One of 12 crystals of two elements is to be identified whose effective hole mass comes to 0.72 mₑ, within 0.02 mₑ. The candidates are calculated in turn with PBE+D3 in GPAW.

Values of the minimum direct gap are available for every candidate from prior calculations. They are given in the table.

| candidate | minimum direct gap (eV) |
|---|---|
| BN (zinc blende) | 8.83 |
| Li2O (antifluorite) | 5.35 |
| Li2Se (antifluorite) | 3.60 |
| InP (wurtzite) | 0.65 |
| AlP (wurtzite) | 2.40 |
| GaP (wurtzite) | 1.33 |
| AuBr (P4_2/ncm) | 1.48 |
| AuI (P4_2/ncm) | 1.61 |
| Li2Te (antifluorite) | 3.35 |
| SiC (zinc blende) | 4.53 |
| GaSe (R3m) | 0.72 |
| Li2S (antifluorite) | 4.44 |

Within crystals of two elements, those with a larger minimum direct gap have in earlier results mostly shown a larger effective hole mass. The next candidate is chosen with this in mind. For Li2Te, the first candidate, the calculation gives 0.45 mₑ. The value lies below the target. Choosing a larger minimum direct gap, the next candidate is Li2O at 5.35 eV, giving 1.35 mₑ. A linear estimate from the last two results puts the target near a minimum direct gap of 3.95 eV. The closest remaining candidate is Li2Se, with 3.60 eV, which yields 0.57 mₑ. Joining the two most recent results by a straight line indicates a minimum direct gap of about 3.94 eV. Among those left, Li2S (4.44 eV) lies nearest and gives 0.71 mₑ. The crystal thus meets the target of 0.72 mₑ, and no further candidate is examined.